We searched for the pressure at which Ba2TaBiO6 (R-3) had a mean nearest-neighbour distance of 2.1445 Å, allowing a deviation of 0.0020 Å. All runs used PBEsol in SIESTA. We restricted ourselves to 0, 3, 6, 9 and 12 GPa, because no calculations could be carried out at any other setting.

As a starting point we chose 12 GPa. The result was 2.1225 Å.

We were too low at this stage. Since pressure usually brings the atoms closer together, we moved to 6 GPa, on the side that should correct this. That run gave 2.1438 Å. Since this was close enough to the target of 2.1445 Å, no further runs were needed.